Among 10 crystals that contain silicon, one with a minimum direct gap of 1.58 eV, within 0.07 eV, is sought. Candidates are calculated one at a time with TPSS in VASP. Relaxation of the structures was done separately, with r2SCAN. For all candidates the mean atomic mass is known beforehand:

\begin{tabular}{lr}
\hline
candidate & mean atomic mass (u) \\
\hline
Si4PbC5 (Cm) & 38.0 \\
Si4GeC5 (Cm) & 24.5 \\
HfSi3S8 (C2/m) & 43.3 \\
Si4SnC5 (Cm) & 29.1 \\
ZnGa2SiN4 (I-42m) & 36.1 \\
Si7SnC8 (Cm) & 25.7 \\
Si5GeN8 (Pm) & 23.2 \\
Sc3Si2N3O4 (I-4m2) & 24.8 \\
HfSiO4 (R-3m) & 45.1 \\
Si3Ge2 (C2/m) & 45.9 \\
\hline
\end{tabular}

Earlier results for crystals that contain silicon show that those with a higher mean atomic mass mostly have lower values of minimum direct gap. This guides the choice.

The first candidate is Si4GeC5, with a minimum direct gap of 1.92 eV.

This is more than the target, which points toward a higher mean atomic mass. Si7SnC8, with 25.7 u, gives 1.62 eV.

This crystal is the one looked for, found after two runs.